# Looking through crystals of three elements for a set value of effective hole mass

We have 14 crystals of three elements and want the one whose effective hole mass is 3.516 mₑ, give or take 0.100 mₑ. Using PBE in CP2K 2026.2, we compute the effective hole mass candidate by candidate. We start from known values. Earlier calculations give the following band gaps:

| candidate | structure | band gap (eV) |
|---|---|---|
| LuNbO4 | Pmc2_1 | 2.83 |
| Al5AsP4 | R3m | 1.40 |
| YGa2N3 | P2_1/m | 1.05 |
| LiTaO3 | P4/mbm | 2.45 |
| ZnCd7Se8 | P3m1 | 0.51 |
| HfPbO3 | I4/m | 2.43 |
| Tl3I2Br | P-6m2 | 2.03 |
| BiNO4 | I4_1/amd | 2.31 |
| MgHfAs2 | I-42d | 1.22 |
| Si3Ge2O10 | Imm2 | 4.32 |
| TiWO5 | Pmc2_1 | 2.23 |
| Y2GaN3 | I4/mmm | 0.75 |
| CsAg3O2 | P-3m1 | 1.36 |
| Tl5ICl4 | P4/mmm | 2.21 |

For crystals of three elements, earlier results suggest a simple rule: a larger band gap mostly means a larger effective hole mass. We follow it here.

Our first calculation, for MgHfAs2, gives 1.330 mₑ. Too low, so we move to a larger band gap and try LuNbO4 (2.83 eV), which gives 3.563 mₑ. This crystal meets the target, and we stop after two runs.